At which pressure does the change in volume per atom of NbMoO5 (Amm2) come to −2.335 %, within 0.200 %? This is answered with calculations in the chgnet package, using CHGNet 0.3.0. The available settings are limited to 2, 4, 6 and 8 GPa.

We begin with a run at 8 GPa. This gives −4.454 %. The first run was made at a setting at one end of the range, and its value was too low, so only settings on one side remain. The next run therefore uses 6 GPa, which gives −3.500 %.

A straight line through the last two runs reaches the target at about 3.6 GPa. The nearest available setting is 4 GPa. It gives −2.430 %. This value is close enough to −2.335 %. The search ends after three runs.